At which share of Al replaced by Ga does the lattice parameter a of MnAl (P4/mmm) reach 2.7214 Å, within 0.0010 Å? We answer this with calculations using PBEsol in the unnamed plane-wave code. For this question, the runs are limited to 0, 5, 10 and 25 %. Other settings cannot be computed here.

At 0 %, the first calculation gives 2.7292 Å.

Here is what we know so far: the first run used the end of the range, and its value is too high. The remaining settings all lie on one side of it. Trying 10 % next, we get 2.7210 Å. That is close enough to the target of 2.7214 Å, so the search stops here after two runs.